Calculations with PET-OMat-S in UPET are used to determine the strain along [100] under uniaxial stress at which SiGe2Sn (Cm) has a mean nearest-neighbour distance of 2.482 Å, within 0.002 Å. Runs can be carried out at -3, -1.5, 0, +1.5 and +3 %, and at no other settings.

The first run, at 0 %, gives 2.506 Å. It is known that stretching a crystal usually moves its atoms apart. With the current value too high, the search therefore continues at -1.5 %, where the result is 2.493 Å.

According to a linear estimate from the last two runs, the target lies at about -2.8 %. A run at the nearest available setting, -3 %, gives 2.482 Å. This lies within the tolerance, and the search ends.